# Target formation energy: a search through crystals of four elements

The question was which of 10 crystals of four elements came to a formation energy of −0.3871 eV/atom, within 0.0700 eV/atom. Candidates were calculated one after the other with PBEsol in SIESTA.

The table below records the mean nearest-neighbour distance of the candidates, taken from earlier calculations.

```
candidate           mean nearest-neighbour distance (Å)
Ta2Nb2CrN5 (C2/m)                                2.1032
HfPbSO2 (P4/mmm)                                 2.3203
Lu3CuTe2S3 (P-62m)                               2.4546
Zn4HgSeS4 (R3m)                                  2.3661
AlGa2In5P8 (Pm)                                  2.4391
LiLaZn4Ge4 (P4mm)                                2.6108
Ca6SiGeO2 (P4/mmm)                               2.5290
MgZn2CdO4 (Pm)                                   1.9917
ScTaPb2O6 (Amm2)                                 2.0667
Ti3TaSi2Ge2 (Pmmm)                               2.6007
```

Guide for the choice: in earlier results for crystals of four elements, those with a larger mean nearest-neighbour distance mostly also had a higher formation energy.

A first calculation on MgZn2CdO4 gave a formation energy of −1.7077 eV/atom.

Below target, so the search went to AlGa2In5P8, whose mean nearest-neighbour distance of 2.4391 Å is larger. Result: −0.2666 eV/atom.

Fitting a straight line to the last two results pointed to a mean nearest-neighbour distance of about 2.4017 Å. Next was Zn4HgSeS4, with 2.3661 Å, the nearest available. Result: −0.6400 eV/atom.

The search ended without a match. The results so far and the rule guiding the search indicated that the wanted crystal should have a mean nearest-neighbour distance between 2.3661 Å and 2.4391 Å, but none of the untried candidates fell in that range. The closest result was that of AlGa2In5P8, at −0.2666 eV/atom.